Let us find, among 10 crystals of space group P-62m, one whose minimum direct gap is 1.7 eV within 0.1 eV. We calculate the candidates one by one with PBE in VASP.

From earlier calculations we already know the mean nearest-neighbour distance of every candidate:

```
candidate   mean nearest-neighbour distance (Å)
Ba2H3Se6N                                 1.931
NaS                                       2.523
Ba2NaLiBi2                                3.354
Rb5CuSe3                                  3.006
Mg4PI5                                    2.687
Ba2NaLiAs2                                3.118
K5LiSe3                                   2.952
KO                                        2.109
K5LiS3                                    2.832
Rb5AgSe3                                  3.103
```

This trend holds for crystals of space group P-62m in earlier results: a larger mean nearest-neighbour distance mostly comes with a smaller minimum direct gap. It helps us decide which candidate to try.

Starting with Ba2NaLiBi2, we get 0.4 eV. This is too low, so a crystal with a smaller mean nearest-neighbour distance is chosen next: NaS, with a mean nearest-neighbour distance of 2.523 Å. It gives 1.7 eV. This crystal fits the target, and the search is done.